The task is to find, among 13 crystals of space group F-43m, one with an elastic constant C12 of 169 GPa, within 6 GPa. Candidates are calculated one by one with LDA in GPAW.

The table lists the formation energy of each candidate from earlier calculations.

| candidate | formation energy (eV/atom) |
|---|---|
| LiZnPtSn | -0.537 |
| Li2AgPb | -0.334 |
| TiSiO4 | -3.101 |
| TiTaRuW | -0.137 |
| TaRuWMo | -0.081 |
| TaNbW2 | -0.083 |
| LiMgAgSn | -0.318 |
| TaW2Mo | -0.117 |
| TaRuW2 | -0.028 |
| Li2InAg | -0.357 |
| LiAgPtSn | -0.452 |
| TaMnAlIr | -0.581 |
| LiMgRhSn | -0.570 |

We rely on a trend seen in crystals of space group F-43m. There, the elastic constant C12 is mostly higher when the formation energy is higher. The trend applies only to crystals of space group F-43m.

First comes TiTaRuW. The calculated elastic constant C12 is 184 GPa. The result is above the target, so we pick a crystal with a lower formation energy. This is Li2AgPb, with -0.334 eV/atom. It yields 49 GPa. Below target. We move to a higher formation energy and calculate LiMgAgSn, at -0.318 eV/atom. This gives 63 GPa. The range from -0.318 eV/atom to -0.137 eV/atom is where the wanted formation energy should lie. That range follows from the results so far and the rule that guided the search. It contains no untried candidate. The closest result was 184 GPa, for TiTaRuW. The search ends here without a match.